The task is to find, among 10 crystals that contain silicon, one with a density of 5.09 g/cm³ (within 0.20 g/cm³). Candidates are calculated one by one using PBEsol+D3(BJ) in GPAW. Already known for all candidates is the mean atomic mass, listed below.

```
candidate           mean atomic mass (u)
RuSi (CsCl type)                    64.6
SiO2 (R32)                          20.0
NiSi2 (fluorite)                    38.3
Mo3Si (Pm-3n)                       79.0
Ni3Si (Cu3Au type)                  51.0
Mn3Si (Fm-3m)                       48.2
TiSi (Cmmm)                         38.0
FeSi2 (P4/mmm)                      37.3
SiO2 (rutile)                       20.0
MgSi (P4/mmm)                       26.2
```

Earlier results for crystals that contain silicon show that those with a higher mean atomic mass mostly have a higher density. We use this to choose the next candidate.

We start with RuSi and get 8.88 g/cm³.

That is above the target. A crystal with a lower mean atomic mass should help, so FeSi2 (37.3 u) is next, giving 5.15 g/cm³.

This is the crystal we were looking for, so the search stops here.